Screening crystals of the CsCl type for a target bulk modulus

Goal: a bulk modulus of 234.1 GPa, within 8.0 GPa, among 15 crystals of the CsCl type. Method r2SCAN, program GPAW 26.7.0, one crystal per run.

From earlier calculations, mean nearest-neighbour distance is already available for each candidate:

| candidate | mean nearest-neighbour distance (Å) |
|---|---|
| LiZn | 2.65 |
| TiRu | 2.66 |
| GaPd | 2.67 |
| CdAg | 2.90 |
| TaNb | 2.86 |
| LaAg | 3.31 |
| YCd | 3.23 |
| RbAu | 3.55 |
| MgPd | 2.74 |
| MgAg | 2.86 |
| MgAu | 2.84 |
| GaRu | 2.60 |
| LiHg | 2.87 |
| WMo | 2.74 |
| AlPd | 2.65 |

The choice of candidates relies on earlier results for crystals of the CsCl type, in which a larger mean nearest-neighbour distance has mostly come with a lower bulk modulus.

The first candidate, MgAg, gives 71.4 GPa. To bring the result up, GaRu is calculated next, with a smaller mean nearest-neighbour distance of 2.60 Å. It gives 230.1 GPa. Accepted as the crystal looked for. Total: two runs.